# MgGa2O4 (spinel): finding the share of Ga replaced by In that gives a wanted band gap

We looked for the share of Ga replaced by In at which the band gap of MgGa2O4 (spinel) comes to 3.14 eV, allowing a tolerance of 0.06 eV. Each run used PBE in Quantum ESPRESSO 7.5. Bear in mind that we can only look at 0, 25, 50, 75 and 100 %, since those are the settings for which runs can be done here.

The search begins at 50 %, which gives 2.11 eV.

The value is below the target. With only one point the direction is not yet known, so we tried 0 % next and got 3.13 eV. That meets the target within the tolerance, which ends the search after two runs.